## Selection of a crystal with a given band gap from crystals of four elements

A band gap of 1.00 eV, to within 0.06 eV, is sought among 14 crystals of four elements. One candidate at a time is calculated with GLLB-SC in GPAW 26.7.0. The geometries used here had been relaxed with PBE+D3(BJ). The candidates are listed below together with their known mean atomic mass.

```
candidate   structure  mean atomic mass (u)
Sb2TeSeS          R3m                    96
WMoSe2S2           Pm                    84
W3MoSe6S2        P3m1                    99
ZrCdBr2O2        P4mm                    66
Pt2Sn2SeS7       P3m1                    78
ZrSnSe2S2        P3m1                    72
HfTiN2Cl2      P2_1/m                    54
ZnPbSeS          P3m1                    96
Al4Te2SeS        P3m1                    59
ZrHf2TiS8        C2/m                    63
MgPbSeS          P3m1                    86
Sb2SeSI2       Pmc2_1                   101
BiAsTeSe2         R3m                   114
SiGeAs2Cl2         C2                    54
```

Among crystals of four elements, those with a higher mean atomic mass have mostly been found to have a smaller band gap. The choice is guided accordingly.

The first candidate is Al4Te2SeS, and its band gap comes out as 1.79 eV.

The value exceeds the target. Next, Pt2Sn2SeS7 is chosen for its higher mean atomic mass (78 u), and 0.95 eV is obtained.

This crystal is accordingly taken as the one that was looked for, and no further crystals are examined.